In this section I look for the biaxial strain in the (001) plane that brings the in-plane stress of Si2GeSnO8 (Pm) to 3.97 GPa, within 0.60 GPa, with calculations done in the unnamed plane-wave code at the PBEsol level. Only the settings -1.5, -0.75, +0.75 and +1.5 % were available for the runs.

The search begins at -0.75 %, where the result is -2.84 GPa. It is known that more stretching needs more tensile stress. As the current value was too low, this pointed towards +1.5 %, and that run returned 5.66 GPa. A linear estimate from the last two runs puts the target near +1.05 %, so I chose the nearest available setting, +0.75 %, where the result is 2.84 GPa. Neither +0.75 % nor +1.5 % meets the tolerance, although the target of 3.97 GPa lies between their results and the two settings are neighbours. The closest result is 2.84 GPa, from +0.75 %. Drawing a straight line between both results gives about +1.05 % for the target.